### Which share of Si replaced by As brings the lattice parameter a of Si5Ge3 (Pm) to a set value?

The task is to find the share of Si replaced by As at which Si5Ge3 (Pm) has a lattice parameter a of 6.8996 Å, within 0.0040 Å. Calculations with PET-OMat-S in UPET provide the answer. For this task, you pick your runs from 0, 5, 10 and 20 % and from nothing else.

Run one uses 0 % and returns 6.8141 Å.

Since the first run sits at an end of the available range and falls short of the target, the search continues on the one side that is left. The next run uses 5 % and gives 6.8285 Å.

That step helps but falls short, so you go on to 10 %, which yields 6.8472 Å.

Drawing a straight line through the last two results puts the target near 24.0 %. The run at 20 %, the nearest setting, gives 6.9024 Å.

That meets the target within the tolerance. The search ends here, after four runs.